### The pressure at which Sc (hcp) attains a prescribed Young's modulus

The pressure is varied until the Young's modulus of Sc (hcp) lies within 0.80 GPa of 97.20 GPa. The Young's modulus is obtained with PBEsol in Quantum ESPRESSO 7.5. Only the settings 0, 2, 4 and 6 GPa are available for calculation.

Starting at 0 GPa, the result is 86.36 GPa. At the starting setting, which lies at one end of the range, the value came out too low. All remaining candidates lie on one side of this setting. Of these, 2 GPa was run next. Its result is 92.24 GPa. A linear estimate gives about 3.7 GPa. The nearest setting that can be used is 4 GPa. It gives 97.61 GPa. This is within the tolerance. The search is complete.